The task is to find the biaxial strain in the (001) plane at which ZrHfTiGeO8 (I-4) has a minimum direct gap of 3.525 eV, to within 0.020 eV, using calculations with rSCAN in VASP 6.6.1. The structures entering these calculations come from an earlier relaxation with PBE. Keep in mind that runs are available only at 0, +1, +2 and +3 %, so the answer has to be one of these values.

The first calculation, at 0 %, yields 3.832 eV. Since the first run already sat at an end of the range and came out too high, the search can only move the other way. +2 % gives 3.536 eV. This result is within the tolerance, which completes the search.